Screening crystals of 5 elements for a target band gap

The target is a band gap of 3.63 eV, within 0.10 eV. There are 14 crystals of 5 elements to choose from. Each is calculated in turn with HSE06@PBE in GPAW 26.7.0. The structures used here were relaxed with PBEsol before these calculations were made. For each candidate, the known mean atomic mass is shown in the table.

```
candidate      structure  mean atomic mass (u)
Al5In2Sb3AsP3         Cm                    64
CaAlSnBO6             R3                    29
MgZnCdHgS4            P3                    66
Al2GaIn3As4P2         P1                    69
Al2Ga3InAs4P2         P1                    62
Mg3CdTe2SeS         Pmm2                    69
MgHgSnSe2S2           C2                    81
ZrHfSi3GeN8           Pm                    38
AlGaAg2As2I2          C2                    90
Zr2Si2GeSnN8          Pm                    39
AlIn4SbAs2P2          C2                    82
Li4H8I3ClO4           Pm                    26
MgAlIn3CdO8          R3m                    45
Al2In2SbAsP2          Pm                    68
```

We choose candidates using a trend in earlier results for crystals of 5 elements. In these, the band gap is mostly smaller when the mean atomic mass is higher. First, CaAlSnBO6 is calculated. The result is 4.80 eV. The value exceeds the target. MgAlIn3CdO8, whose mean atomic mass is higher at 45 u, is calculated next. It gives 3.17 eV. Joining the last two results by a straight line points to a mean atomic mass near 40 u. Zr2Si2GeSnN8 is nearest among those left, with 39 u, and gives 2.68 eV. The result for Zr2Si2GeSnN8 went the wrong way. The mean atomic mass is clearly not the only factor. The search goes on. Since the value is too low, we move to a lower mean atomic mass. The candidate is ZrHfSi3GeN8 (38 u), which gives 3.58 eV. This crystal meets the target. The search took four runs.